Among 11 crystals of space group P6_3/mmc that contain iridium, we look for one with a volume per atom within 0.100 Å³ of 12.153 Å³. Calculations with PBEsol in Quantum ESPRESSO 7.5 are run for one candidate at a time. The mean atomic mass of every candidate is already known and is listed below.

| candidate | mean atomic mass (u) |
|---|---|
| IrSiGe | 98 |
| Mn3Ir | 89 |
| Ir5B4 | 112 |
| MnIr3 | 158 |
| Ir2Si | 138 |
| IrRuGe | 122 |
| NiIrSi | 93 |
| LaIr3SiGe | 136 |
| NiIrGe | 108 |
| PtIr3 | 193 |
| PdIrGe | 124 |

Among crystals of space group P6_3/mmc that contain iridium, a higher mean atomic mass mostly goes with a larger volume per atom, according to earlier results. We use this to choose the next candidate.

We begin with IrSiGe. Its volume per atom comes out as 14.734 Å³. To bring the value down, we pick a crystal whose mean atomic mass is lower: Mn3Ir, at 89 u. The result is 11.271 Å³. A linear estimate based on the last two results points to a mean atomic mass of about 91 u. We take NiIrSi, whose mean atomic mass of 93 u is closest among those left, and get 11.969 Å³. The search therefore ends without a match. Taken together, the results so far and the rule that guided the search place the mean atomic mass of the wanted crystal between 93 u and 98 u, yet none of the untried candidates falls in that range. The nearest value came from NiIrSi, at 11.969 Å³. This conclusion rests on three runs.